Which of these 11 crystals of space group R3 has a minimum direct gap of 1.50 eV, within 0.10 eV? We calculate the minimum direct gap one candidate at a time with PBEsol in VASP 6.6.1. Earlier calculations give the volume per atom of each candidate. The table below lists them.

<table>
<tr><th>candidate</th><th>volume per atom (Å³)</th></tr>
<tr><td>LaYSc2O6</td><td>14.29</td></tr>
<tr><td>Sc2AlInS6</td><td>20.01</td></tr>
<tr><td>La2ScAlO6</td><td>13.18</td></tr>
<tr><td>Cd3Se2S</td><td>27.05</td></tr>
<tr><td>HfZn2PbO6</td><td>11.85</td></tr>
<tr><td>K6NbPSe8</td><td>30.72</td></tr>
<tr><td>Ag3SCl</td><td>20.45</td></tr>
<tr><td>Y2ScBiO6</td><td>14.06</td></tr>
<tr><td>Li2Nb2S3O3</td><td>14.61</td></tr>
<tr><td>CsCdN3O6</td><td>14.63</td></tr>
<tr><td>Hf3Si3N8</td><td>11.47</td></tr>
</table>

We can use what is known for crystals of space group R3. In earlier results, those with a larger volume per atom mostly had a smaller minimum direct gap, so that is how we pick.

Starting with LaYSc2O6, we get 4.16 eV. That is too high, so the next pick has a larger volume per atom: Cd3Se2S, at 27.05 Å³. It gives 0.64 eV. That is too low, so the next pick has a smaller volume per atom: Ag3SCl, at 20.45 Å³. It gives 0.81 eV. Below the target, so a smaller volume per atom is next: CsCdN3O6 with 14.63 Å³. Result: 2.28 eV. Drawing a line through the last two points, the target sits near a volume per atom of 17.72 Å³. Sc2AlInS6 comes closest with 20.01 Å³ and gives 1.45 eV. That is close enough to 1.50 eV. This crystal is the answer, and the search took five runs.